# Finding the share of S replaced by Se at which Bi2Sb2Te3S3 (Cm) reaches a chosen lattice parameter b

Our question concerns Bi2Sb2Te3S3 (Cm): for which share of S replaced by Se is its lattice parameter b equal to 4.127 Å, within a tolerance of 0.003 Å? We answer it by calculation, using UPET with PET-OMAD-S+D3(BJ). The available settings are limited to 0, 16.7, 50, 83.3 and 100 %, and the answer must be sought among these.

The first run, at 100 %, gives 4.135 Å.

Since the first run sat at the edge of the available settings and its value was too high, the remaining settings all lie on one side. Of these, 83.3 % is tried next and gives 4.126 Å.

The result meets the target of 4.127 Å within the tolerance, and no further runs are needed.